This protocol describes a search through 12 crystals that contain gallium for a minimum direct gap of 1.931 eV, within 0.100 eV. The candidates are calculated one by one with SIESTA 5.4.2 at the PBEsol level. We begin from values obtained in earlier calculations. The volume per atom of each candidate is shown below.

```
candidate             volume per atom (Å³)
Sc3Ga2N5 (C2/m)                      10.64
ZnAlGaO4 (R3m)                       10.41
ZnGa2GeO6 (I4/m)                     10.68
Ga2CdTe4 (I-4)                       31.23
GaAl3N4 (R-3m)                        8.68
Sc2AlGa2N5 (R-3m)                    10.00
Al2Ga3Sb2As3 (I-4m2)                 25.64
Al3Ga3As5P (P3m1)                    22.70
AlGaIn2S6 (P-6m2)                    21.08
GaAl3N4 (P-4m2)                      10.78
Ga3AlN4 (P3m1)                       11.28
ScAl4GaN6 (P3m1)                     11.29
```

For crystals that contain gallium, earlier results indicate that the minimum direct gap is mostly smaller when the volume per atom is larger. The next candidate is chosen with this in mind.

The first calculation, for Sc3Ga2N5, gives 1.477 eV.

The result is below the target. We therefore choose a candidate with a smaller volume per atom, namely GaAl3N4 (R-3m) (8.68 Å³), and obtain 3.678 eV.

The last two results, on a straight line, point to a volume per atom of roughly 10.24 Å³. Among those left, ZnAlGaO4 is closest (10.41 Å³). Result: 1.972 eV.

The search is complete: this is the crystal we were after, found after three runs.